**A target density among crystals of two elements**

The aim is to find, among 12 crystals of two elements, one with a density of 11.7 g/cm³, to within 0.4 g/cm³. The density is calculated with LAK in VASP 6.6.1, one candidate at a time. The table gives the known mean atomic mass for every candidate.

```
candidate    structure  mean atomic mass (u)
SiC7             P-43m                  14.0
CaAl2           I4/mmm                  31.3
AlNi3       Cu3Au type                  50.8
NbAs            I4_1md                  83.9
TiO2          I4_1/amd                  26.6
SiGe       zinc blende                  50.4
GeO2             Fd-3m                  34.9
OsSe2             Pa-3                 116.1
Ge3C              P3m1                  57.5
NiB          NiAs type                  34.8
CuW          CsCl type                 123.7
Ta2O5             Pmmn                  63.1
```

Earlier results for crystals of two elements show that those with a higher mean atomic mass mostly have a higher density, which guides the choice.

Starting with SiGe, the calculated density is 3.8 g/cm³.

The result falls short, so a higher mean atomic mass is tried: CuW, at 123.7 u, gives 14.7 g/cm³.

By a linear estimate, the target corresponds to a mean atomic mass of about 103.5 u. Of the remaining candidates, OsSe2 is closest at 116.1 u. Its result is 10.5 g/cm³.

Search closed without a match. On the results so far and the rule guiding the search, the wanted crystal should have a mean atomic mass between 116.1 u and 123.7 u, but none of the untried candidates falls within that range. The nearest result was that of OsSe2, at 10.5 g/cm³.